Target: a lattice parameter a of 5.84 Å ± 0.06 Å for InAs (zinc blende). The setting varied is share of As replaced by N, and each run is a SevenNet-l3i5 calculation in SevenNet 0.13.0. The available settings are limited to 0, 25, 50, 75 and 100 %.

The first run, at 100 %, gives 5.06 Å. An undershoot at the very first run, which used the outermost setting, leaves a single direction open. Moving one step in that direction, to 50 %, gives 5.56 Å. The last two runs, joined by a straight line, point to about 22 %. Taking the nearest available setting, 25 %, gives 5.85 Å. The result falls within the tolerance, which completes the search.